Which biaxial strain in the (0001) plane brings the band gap of GeTe (R3m) to 0.649 eV, within 0.010 eV? HSE06@PBE calculations in GPAW are made at several settings to find out. All calculations use crystal structures relaxed previously with r2SCAN. Runs are available only at -1.6, -0.8, 0, +0.8 and +1.6 %.

Starting at 0 % gives a value of 0.757 eV.

Since the value is too high and its trend unknown, the next run goes to +1.6 % and gives 0.875 eV.

A straight line through the last two runs reaches the target at about -1.46 %. The nearest available setting, -1.6 %, gives 0.616 eV.

The results at -1.6 % and 0 % bracket the target. At -0.8 %, between them, the value is 0.688 eV.

Between the adjacent settings -1.6 % and -0.8 %, the result passes the target of 0.649 eV. Both values miss the tolerance. The best available is -1.6 %, giving 0.616 eV. Interpolating linearly, the target would be reached at about -1.23 %.